**Finding the biaxial strain in the (001) plane at which Al2In2PN3 (Pmm2) reaches a chosen mean nearest-neighbour distance**

This part asks at which biaxial strain in the (001) plane the mean nearest-neighbour distance of Al2In2PN3 (Pmm2) comes to 2.0566 Å, with a tolerance of 0.0006 Å. To answer this, calculations were run with PET-OMAD-S in UPET 0.3.1. Only a fixed set of settings is available for the runs, namely 0, +0.75, +1.5 and +2.25 %.

A first run is made at +1.5 %, and it gives 2.0524 Å. Because stretching a crystal usually moves its atoms apart, and the value at this point is too low, it makes sense to move to +2.25 %. This run gave 2.0564 Å. With this value inside the tolerance, the search is finished.